For ZnCdSe2 (R3m), the share of Cd replaced by Hg is varied until the lattice parameter c reaches 20.787 Å, within 0.005 Å. Each value comes from PBE in the unnamed code. The calculations can be run at 0, 25, 50, 75 and 100 % and at no other settings.

A first run at 100 % yields 20.891 Å. 75 % is tried next and gives 20.878 Å. It was the only direction left, because the first run used an extreme setting and its value was too high.

The change was in the right direction but too small. A run at 25 % yields 20.817 Å. A straight line through the last two runs reaches the target at about 0 %. The nearest available setting is 0 %, which gives 20.786 Å. That is close enough to the target of 20.787 Å, and no further runs are needed.